Here the aim was a band gap of 6.2 eV, within 0.2 eV, among 10 crystals of space group Fddd. Each candidate was calculated in turn at the r2SCAN level in VASP 6.6.1. For the geometries, we relied on an earlier relaxation with PBEsol. The mean atomic mass of each candidate is already known and listed below.

```
candidate,mean atomic mass (u)
GeO2,35
TaSi2,79
SiO2,20
Na2SO4,20
Na2Pd3Se4,76
SnO2,50
Rb2Pd3Se4,90
TiSi2,35
TiGe2,64
HfSi2,78
```

Earlier results for crystals of space group Fddd show that those with a higher mean atomic mass mostly have a smaller band gap, and this trend guided the choice of candidates.

Starting with GeO2, we obtain a band gap of 3.7 eV.

Next, SiO2 was chosen for its lower mean atomic mass of 20 u, since the previous value was too low. It yields 6.3 eV.

This crystal is therefore the one sought, and the search ended after two runs.